Calculations with rVV10 in VASP tell us at which pressure the volume per atom of HfS2 (CdI2 type) equals 21.558 Å³ within 0.100 Å³. Only the settings 0, 2, 4 and 8 GPa are available for a run, and the search stays within them.

Starting at 8 GPa, we find 19.814 Å³. At this point the value is too low. The next run uses 2 GPa, because pressure lowers the volume per atom, and it gives 21.619 Å³. With this value inside the tolerance, no further run is needed.